# The density of TaWMo2Si8 (I-4m2) as a function of biaxial strain in the (001) plane

For TaWMo2Si8 (I-4m2), we want the biaxial strain in the (001) plane at which its density equals 7.794 g/cm³ within 0.020 g/cm³. Runs with PBE in VASP settle this. Only the settings 0, +1, +2 and +3 % were available for the calculations.

The search begins at +3 %, with a result of 7.412 g/cm³.
The value so far is too low. Since stretching a crystal usually lowers its density, the next setting should lie on the side that corrects this, so we try +2 %, which gives 7.534 g/cm³.
From the last two runs, a linear estimate gives about −0.1 %. We take the nearest available setting, 0 %, and obtain 7.781 g/cm³.
The result is within the tolerance, so the search is complete after three runs in total.

The runs discussed so far are summarised below in the order in which they were performed.

| strain (%) | density (g/cm³) |
|---|---|
| 3 | 7.412 |
| 2 | 7.534 |
| 0 | 7.781 |